Finding the biaxial strain in the (001) plane that gives ZrTiO4 (I-4m2) a chosen band gap

Our task is to find the biaxial strain in the (001) plane at which ZrTiO4 (I-4m2) has a band gap of 2.14 eV, within 0.01 eV. Calculations with PBEsol, run in SIESTA 5.4.2, will answer it. We can carry out runs at -1, 0, +1 and +2 % and at no other settings.

The first run, at 0 %, gives 2.23 eV. The value is too high, but from one run we cannot tell the direction. So we try +1 %, which gives 2.14 eV. This result lies within the tolerance, which completes the search.